### Searching crystals of two elements for a target net spin moment per atom

The search covers 10 crystals of two elements. The goal is a net spin moment per atom of 1.642 μB, within 0.100 μB. Each candidate is calculated in turn with LDA+U in VASP. The table below gives the volume per atom of each candidate, taken from earlier calculations.

| candidate | structure | volume per atom (Å³) |
|---|---|---|
| MnF2 | rutile | 12.50 |
| GdAs | rock salt | 24.00 |
| MoO2 | P4_2/mnm | 11.36 |
| Gd2O3 | P-3m1 | 13.62 |
| MnO | R-3m | 10.41 |
| GdP | rock salt | 22.30 |
| GdBi | rock salt | 30.50 |
| GdSb | rock salt | 28.75 |
| NiO | R-3m | 8.30 |
| AmO2 | fluorite | 12.73 |

The candidates are crystals of two elements. In earlier results for such crystals, a larger volume per atom mostly went with a larger net spin moment per atom. This rule guides the search.

The search starts with MoO2, whose net spin moment per atom is 0.667 μB. The result lies below the target. Next is Gd2O3, with a larger volume per atom of 13.62 Å³. It gives 2.800 μB. A linear estimate from the last two results gives a volume per atom of about 12.39 Å³. The nearest remaining candidate is MnF2, with 12.50 Å³. Its result is 1.667 μB. This crystal matches the target. The search ends after three runs.